The strain along [010] under uniaxial stress at which HfSiGe2N4O2 (P1) attains a given volume per atom

For HfSiGe2N4O2 (P1), the aim is a volume per atom of 15.12 Å³, within 0.01 Å³, by adjusting the strain along [010] under uniaxial stress. Each run is calculated with PBE in VASP. Runs could be performed at -1, 0, +1 and +2 % and at no other settings.

The search starts at +1 %, which gives 15.17 Å³.

The result is too high, and because stretching a crystal usually gives it more volume, the search moves to 0 %, where the value is 15.12 Å³. This is close enough to the target, and two runs suffice.